Finding the strain along [100] under uniaxial stress that gives BaSrZr2O6 (Imm2) the density we want

We run UPET with PET-MAD-S 1.6 on BaSrZr2O6 (Imm2) and change the strain along [100] under uniaxial stress until the density lands on 5.878 g/cm³, within 0.006 g/cm³. The runs are limited to -2, -1, 0, +1 and +2 %, and nothing in between.

The first run, at 0 %, gives 5.814 g/cm³. Right now we are too low. Here the physics helps: stretching a crystal usually lowers its density. That points us to -1 %, which gives 5.845 g/cm³.

If we draw a straight line through the last two points, it reaches the target near -2.1 %. We run the closest available setting, -2 %, and get 5.875 g/cm³. We are within the tolerance now, so we can stop. In total it takes three runs.